### Tuning the volume per atom of MnNi (CsCl type) through the pressure

To see where the volume per atom of MnNi (CsCl type) comes to 12.0 Å³ within 0.1 Å³, I varied the pressure and calculated each case with SCAN in VASP. The settings available to me are 0, 5, 10 and 15 GPa, and nothing in between.

I began with 0 GPa, which gave 12.3 Å³. The value so far was too high. Since pressure lowers the volume per atom, I knew which side to go to, and the next run at 10 GPa gave 11.6 Å³.

From a linear estimate based on the last two results, the target should lie near 4.3 GPa. I ran the closest available setting, 5 GPa, and got 11.9 Å³. That falls within the tolerance, so I did not need further runs. It took three runs in all.